Here the task is to pick, out of 11 crystals that contain gallium, one whose Fermi velocity is 10.1 ×10⁵ m/s, within 0.3 ×10⁵ m/s. Each candidate is run separately with PBEsol in Quantum ESPRESSO. For the structures themselves, a prior relaxation with PBE was used.

For all candidates, the mean atomic mass is known beforehand:

| candidate | structure | mean atomic mass (u) |
|---|---|---|
| Ga2Au | antifluorite | 112.1 |
| GaSbN2 | P-4m2 | 54.9 |
| AlGaAsN | R3m | 46.4 |
| GaCuAg | R3m | 80.4 |
| MnGa | P4/mmm | 62.3 |
| Ga2CoAg | Amm2 | 76.6 |
| Mn3Ga | Fm-3m | 58.6 |
| AlGa3 | I4/mmm | 59.0 |
| GaInSbN | P3m1 | 80.1 |
| GaSb | Immm | 95.7 |
| GaSb | I-4m2 | 95.7 |

To pick the next candidate, it helps that earlier results for crystals that contain gallium show the Fermi velocity mostly rising with the mean atomic mass: a higher mean atomic mass tends to mean a higher Fermi velocity.

First up is GaSb (I-4m2), which gives 11.8 ×10⁵ m/s.

That is too high, so a crystal with a lower mean atomic mass comes next: GaCuAg, whose mean atomic mass is 80.4 u. It gives 10.2 ×10⁵ m/s.

Close enough: this is the crystal that was wanted.